## Adjusting pressure to reach a chosen volume per atom in Ba2Ag2SeC (P-6m2)

Aim of this series: the pressure giving Ba2Ag2SeC (P-6m2) a volume per atom of 25.31 Å³ within 0.04 Å³, found from runs with PBE in SIESTA. The runs were limited to 0, 0.5, 1 and 1.5 GPa. No other settings were possible.

Run 1 was made at 0 GPa and gave 25.62 Å³. Since the value was too high and pressure lowers the volume per atom, the setting was moved to 0.5 GPa. That run gave 25.33 Å³. This result was close enough to the target of 25.31 Å³, within the tolerance, and the search was finished.